### Searching crystals that contain aluminium for a chosen formation energy

Task: pick out, from 10 crystals that contain aluminium, one with a formation energy of -0.638 eV/atom (within 0.080 eV/atom). The formation energy comes from LDA runs in CP2K, one crystal per run.

Below is the mean nearest-neighbour distance for each candidate. These values come from earlier calculations.

<table>
<tr><th>candidate</th><th>structure</th><th>mean nearest-neighbour distance (Å)</th></tr>
<tr><td>GaAlAs2</td><td>Cm</td><td>2.434</td></tr>
<tr><td>Al2Cd2Se5</td><td>P-3m1</td><td>2.478</td></tr>
<tr><td>Y2AlInN4</td><td>P2/m</td><td>2.232</td></tr>
<tr><td>ScAlO3</td><td>P6_3/mmc</td><td>1.982</td></tr>
<tr><td>AlGa2InSb3P</td><td>Pm</td><td>2.520</td></tr>
<tr><td>AlIn4Sb4As</td><td>R-3m</td><td>2.881</td></tr>
<tr><td>Al2Bi2Te3</td><td>R-3m</td><td>2.825</td></tr>
<tr><td>AlIn2Sb3</td><td>I-4m2</td><td>2.724</td></tr>
<tr><td>Y2Sc3AlN6</td><td>C2/m</td><td>2.184</td></tr>
<tr><td>Al2Ge2Se2S3</td><td>P3m1</td><td>2.527</td></tr>
</table>

For crystals that contain aluminium, earlier results link mean nearest-neighbour distance and formation energy. Where the mean nearest-neighbour distance is larger, the formation energy is mostly higher too. That steers the search. Start with ScAlO3. The calculated formation energy is -3.249 eV/atom. The value falls short. We choose AlIn2Sb3 next, since its mean nearest-neighbour distance, 2.724 Å, is larger. It gives -0.133 eV/atom. Drawing a straight line through the last two results suggests a mean nearest-neighbour distance of about 2.604 Å. Next is Al2Ge2Se2S3, which comes nearest with 2.527 Å. It returns -0.671 eV/atom. This crystal meets the target of -0.638 eV/atom. The search is complete.